Dependence of the volume per atom of GaCo (CsCl type) on pressure

At which pressure does the volume per atom of GaCo (CsCl type) come to 10.945 Å³, within 0.050 Å³? This is determined from PBEsol calculations carried out in the unnamed code. The set of settings at which runs are possible is limited to 0, 5, 10, 15 and 20 GPa.

Starting at 0 GPa, the calculation returns 11.452 Å³.

The current value is too high. It is known that pressure lowers the volume per atom. The search therefore moves to 10 GPa, which yields 10.950 Å³.

The target, 10.945 Å³, is thus reached within the tolerance after two runs.